Target: a minimum direct gap of 1.1 eV within 0.2 eV, among 13 crystals of three elements. Each candidate is calculated in turn with HSE06@PBE in GPAW. Crystal structures relaxed with PBE before these calculations. Mean atomic mass, already known, for each candidate:

| candidate | structure | mean atomic mass (u) |
|---|---|---|
| Ge2TeS | Cm | 76 |
| Tl2IBr | P4/mmm | 154 |
| AlBN2 | P-4m2 | 16 |
| HfSiO4 | P-3m1 | 45 |
| Bi3AsO7 | P-1 | 74 |
| Ga2InN3 | Imm2 | 49 |
| Li2ClF | P4/mmm | 17 |
| ZrSiO4 | I-4m2 | 31 |
| NaAlH4 | I-4m2 | 9 |
| Zr2GeO6 | C222 | 39 |
| Li2CO3 | C2/c | 12 |
| LiNbO3 | R-3c | 30 |
| LiInS2 | I-42d | 46 |

Among crystals of three elements, those with a higher mean atomic mass have mostly had a smaller minimum direct gap in earlier results, which guides the search.

Candidate 1 is LiNbO3, with a minimum direct gap of 4.5 eV. The result is too high, which points to a higher mean atomic mass. The next candidate is therefore Ge2TeS, with a mean atomic mass of 76 u, and it gives 1.1 eV. Close enough to 1.1 eV, so this is the crystal sought.